Using the chgnet package at the CHGNet 0.3.0 level, we searched for the biaxial strain in the (001) plane giving Ga2InN3 (I-4m2) a density of 6.25 g/cm³, within 0.01 g/cm³. Calculations can only be run at the following settings: -2, -1, 0, +1 and +2 %.

Starting at 0 %, we obtain 6.32 g/cm³. So far the result is too high, and stretching a crystal usually lowers its density. That points to +2 %, which gives 6.25 g/cm³. So +2 % is the answer, with 6.25 g/cm³, found in two runs.